For CoO (rock salt), the thickness of a film with (001) faces is varied until the calculated mean nearest-neighbour distance equals 1.995 Å within 0.002 Å. All runs use PBEsol in Quantum ESPRESSO. Calculations are available only at the following settings: 4.2, 8.4, 12.5 and 16.7 Å.

The starting point is 8.4 Å. The result there is 2.017 Å. This is above the target. As a single run does not show in which direction to move, a second run is made at 12.5 Å. It gives 2.028 Å. The step proved to be in the wrong direction. A run at 4.2 Å, on the opposite side, yields 1.994 Å. The result is close enough to the target, and the search stops after three runs.

The following table records all runs described above, in chronological order.

| thickness (Å) | mean nearest-neighbour distance (Å) |
|---|---|
| 8.4 | 2.017 |
| 12.5 | 2.028 |
| 4.2 | 1.994 |